For Y2Sc2In3N7 (Imm2), the question is what share of In replaced by Ga gives a maximum zone-centre vibration frequency of 670.34 cm⁻¹, within 3.00 cm⁻¹. Runs at different settings were calculated in the unnamed code with r2SCAN. Only a fixed set of settings is available for the runs, namely 0, 33.3, 66.7 and 100 %.

The value at 100 %, the first setting tried, is 678.63 cm⁻¹. Since the first result was too high and it came from the setting at the very end of the range, the search had to move in the only direction left. This led to 66.7 %, which gave 665.17 cm⁻¹. The target of 670.34 cm⁻¹ lies between the results for 66.7 % and 100 %, which are neighbouring settings, but neither result is within the tolerance. The closest is 66.7 %, with 665.17 cm⁻¹. A straight line between the two results reaches the target at about 79 %.